At which strain along [001] under uniaxial stress does the minimum direct gap of SiO2 (Pna2_1) reach 5.74 eV, within 0.01 eV? Calculations with PBE in Quantum ESPRESSO 7.5 answer this. Values are available at -3, -1.5, 0, +1.5 and +3 %. Other settings have no entries.

First run: at +1.5 %, 5.58 eV. Too low. A single run gives no direction, so we try 0 %. The result is 5.65 eV.

Drawing a straight line through the last two results puts the target near −1.9 %. The closest setting we can use is −1.5 %. The result is 5.71 eV. Still short of the target. We continue in the same direction to −3 %, which gives 5.74 eV. That is within the tolerance. In total the search took four runs.

Each run described above appears in the table below, in order.

| strain (%) | minimum direct gap (eV) |
|---|---|
| 1.5 | 5.58 |
| 0 | 5.65 |
| −1.5 | 5.71 |
| −3 | 5.74 |